Our aim was to find a candidate among 10 crystals that contain zinc with a transverse speed of sound within 0.08 km/s of 1.34 km/s. The calculations were done one crystal at a time in MACE with MACE-MPA-0+D3(BJ).

From earlier calculations we already know the volume per atom for every candidate. These values are shown here:

| candidate | volume per atom (Å³) |
|---|---|
| MgZn2GaInO6 (Pm) | 12.1 |
| Mg4ZnO5 (C2/m) | 9.4 |
| HfZnO3 (R3c) | 11.7 |
| Mg5ZnHg2Te4S4 (P1) | 27.6 |
| CaZn3O4 (Pmm2) | 13.3 |
| Mg2Zn5CdO8 (Pm) | 12.6 |
| ZnCd2Te2S (P3m1) | 29.7 |
| ZnGa4CdO8 (F-43m) | 11.1 |
| ZnAlInO4 (Imma) | 11.3 |
| ZnCd4HgS6 (Pm) | 24.3 |

To pick candidates, we used a trend from earlier results for crystals that contain zinc. There, a larger volume per atom mostly comes with a lower transverse speed of sound. We started with ZnAlInO4, which gives 3.62 km/s. This is higher than we want, so we went to Mg5ZnHg2Te4S4, whose volume per atom of 27.6 Å³ is larger. We get 1.55 km/s. Drawing a straight line through the two latest results, we expect the target near a volume per atom of 29.3 Å³. The closest remaining candidate is ZnCd2Te2S at 29.7 Å³, which gives 1.37 km/s. This crystal fits the target of 1.34 km/s, and the search ends after three runs.